# Adjusting biaxial strain in the (0001) plane to reach a chosen volume per atom in WMoSe4 (P-6m2)

Goal for WMoSe4 (P-6m2): find the biaxial strain in the (0001) plane that gives a volume per atom of 18.9 Å³, to within 0.1 Å³. Runs are done in tblite 0.8.0 at the GFN1-xTB level. Runs can be done only at -1.2, 0, +1.2 and +2.4 %.

Beginning with 0 %, the value comes out at 19.4 Å³. Current value too high. As stretching a crystal usually gives it more volume, -1.2 % is the setting to try now. It gives 18.9 Å³. Close enough to 18.9 Å³. Stopped after two runs.